### Which of the crystals of space group Cmmm has the wanted Fermi velocity

Which of 13 crystals of space group Cmmm has a Fermi velocity of 8.4 ×10⁵ m/s, within 0.3 ×10⁵ m/s? The Fermi velocity is calculated for one candidate at a time with PBE in FLEUR. All structures were taken after a relaxation with LDA.

Below, the mean atomic mass is listed for each candidate. These values are already known.

| candidate | mean atomic mass (u) |
|---|---|
| LiAg3 | 83 |
| Fe3Co | 57 |
| TaSi | 105 |
| MnFe3 | 56 |
| Ag3Au | 130 |
| TaW | 182 |
| VSi | 40 |
| HfSi | 103 |
| FeRu | 78 |
| CoCu3 | 62 |
| CoMo3 | 87 |
| ZrSi | 60 |
| Ag3Pd | 108 |

Earlier results for crystals of space group Cmmm show that those with a higher mean atomic mass mostly have a higher Fermi velocity. This guides the choice among the candidates.

1. For VSi, calculated first, the result is 4.4 ×10⁵ m/s.
2. To raise the result, we choose CoMo3, whose mean atomic mass of 87 u is higher. The calculation gives 4.3 ×10⁵ m/s.
3. Against the rule of thumb, CoMo3 lies further from the target. Other factors than the mean atomic mass play a part, and we go on. To raise the result, we choose Ag3Au, whose mean atomic mass of 130 u is higher. The calculation gives 12.1 ×10⁵ m/s.
4. A straight line through the last two results puts the target at a mean atomic mass of about 110 u. Of the remaining candidates, Ag3Pd comes nearest, with 108 u, and it gives 9.0 ×10⁵ m/s.
5. This is too high, so a crystal with a lower mean atomic mass is next: HfSi, with 103 u. It gives 5.4 ×10⁵ m/s.
6. The result is below the target. We turn to TaSi, whose mean atomic mass is higher at 105 u, and obtain 8.5 ×10⁵ m/s.

Its value matches the target of 8.4 ×10⁵ m/s within the tolerance, so this is the crystal the search looked for.